Finding the share of S replaced by Se that gives W3MoTe2S6 (Pm) a chosen formation energy

The aim is to find the share of S replaced by Se at which W3MoTe2S6 (Pm) has a formation energy of −0.565 eV/atom, within 0.010 eV/atom. Method: r2SCAN+D3(BJ) in GPAW. Runs are possible only at the following settings: 0, 16.7, 50, 83.3 and 100 %.

First run: 0 %, result −0.779 eV/atom. Starting at the extreme setting left a value that is too low. Every remaining setting lies on one side. The next run uses 50 % and gives −0.636 eV/atom. A linear estimate from the last two runs puts the target near 75 %. The closest setting, 83.3 %, gives −0.559 eV/atom. The result lies within the tolerance, so no further run is needed.